**On the biaxial strain in the (0001) plane required for a given band gap of ZnSiN2 (R3m)**

At what biaxial strain in the (0001) plane does the band gap of ZnSiN2 (R3m) reach 0.522 eV, to within 0.006 eV? This question is addressed here by calculations with PBEsol in FLEUR MaX-R8.1. The structures used here are those obtained from a previous relaxation with PBE. The set of settings at which calculations were possible is limited to 0, +0.5, +1 and +1.5 %.

Calculated at 0 %, the value is 0.605 eV.

A value that is too high at an extreme setting leaves only one direction open. Accordingly, +0.5 % was examined next, and it gave 0.564 eV.

A linear estimate from the last two runs places the target near +1.01 %. The closest setting that can be used is +1 %, and there the value is 0.522 eV.

With this result inside the tolerance, the search is complete after three runs.